This section determines, by SevenNet-0+D3(BJ) calculations in SevenNet, the pressure for which the density of LaTaSi2O8 (I-4m2) is 6.106 g/cm³, within 0.010 g/cm³. The setting can take only the values 0, 2.5, 5 and 7.5 GPa, and no others are available for calculation.

The first run, at 0 GPa, gives 5.880 g/cm³. At this stage the result was too low. It is known that pressure raises the density. Accordingly, the search moved to 5 GPa, where the calculated value was 6.029 g/cm³.

The straight line through the two most recent points crosses the target at about 7.6 GPa. A run at 7.5 GPa, the nearest available setting, gives 6.099 g/cm³. This result lies within the tolerance, and the search ended.